## Which of the crystals that contain aluminium has the wanted band gap?

Task: among 12 crystals that contain aluminium, find one with a band gap of 2.36 eV, within 0.20 eV. Each candidate is calculated separately with LAK in VASP. For every candidate, the mean atomic mass is already available:

```
candidate           mean atomic mass (u)
TaAl3 (I4/mmm)                        65
AlPd (CsCl type)                      67
AlAs (wurtzite)                       51
AlIn4As5 (R3m)                        86
Al5W (P6_322)                         53
Cs2NaAlCl6 (Fm-3m)                    53
Al2GaInN4 (Pm)                        37
AlGa3B2N6 (Cm)                        28
ScAlGaInO6 (R3)                       35
Al2AsP (P2_1/m)                       40
Al2AsP (R3m)                          40
AlGaAsN (P3m1)                        46
```

In earlier results for crystals that contain aluminium, crystals with a higher mean atomic mass mostly show a smaller band gap. That is the rule used here to select candidates. The search begins with TaAl3, whose band gap is 0.00 eV. The result is too low, so the search moves to a lower mean atomic mass. For AlGaAsN, with 46 u, the value is 0.00 eV. Since the result is too low, we pick a crystal with a lower mean atomic mass, namely AlGa3B2N6 (28 u), and get 3.43 eV. Taking a straight line through the last two points, the target falls at a mean atomic mass of about 34 u. Nearest among the rest is ScAlGaInO6 at 35 u, giving 3.96 eV. Against the rule of thumb, ScAlGaInO6 takes the result further from the target. Clearly mean atomic mass is not the only factor, and the search continues. With the value above the target, Al2AsP (P2_1/m) is chosen for its higher mean atomic mass of 40 u. It yields 0.96 eV. From a linear estimate based on the last two results, the target lies near a mean atomic mass of 38 u. We take Al2GaInN4 (37 u) and get 2.39 eV. The search among the candidates therefore ends with this crystal, whose result lies within the tolerance.